Looking through crystals that contain molybdenum for a target density of states near the Fermi level

Among 14 crystals that contain molybdenum, one with a density of states near the Fermi level of 0.73 states/eV per atom, within 0.03 states/eV per atom, is wanted. The calculations are done with LDA in GPAW 26.7.0, candidate by candidate. The crystal structures were relaxed beforehand with PBEsol, a different method from the one used for these calculations. The following table shows the known mean atomic mass of each candidate.

```
candidate	structure	mean atomic mass (u)
CoMoSi4	R-3m	45
AgMo	WC type	102
TiMoSi4	F222	43
CrMoSi2S2	P2/m	45
HfMo	WC type	137
TiVMoC2	R3m	44
AlMoN2	R-3m	38
MoC2	P6_222	40
MoAs	NiAs type	85
MoP	rock salt	63
MoSiO4	Cmmm	31
Ti3Mo5	C2/m	78
TaNbMo2	Heusler	116
Mo2S3O3	C2/m	42
```

For crystals that contain molybdenum, a higher mean atomic mass has mostly gone together with a higher density of states near the Fermi level in earlier results, and this helps us decide which candidate to try.

We begin with CoMoSi4. Its density of states near the Fermi level comes out as 0.42 states/eV per atom.

Since the result is below the target, we look for a higher mean atomic mass. MoAs, at 85 u, gives 0.52 states/eV per atom.

That is too low. Moving to a higher mean atomic mass, we take AgMo, whose mean atomic mass is 102 u. Its result is 0.73 states/eV per atom.

Since this is close enough to 0.73 states/eV per atom, we have found the crystal and stop here after three runs.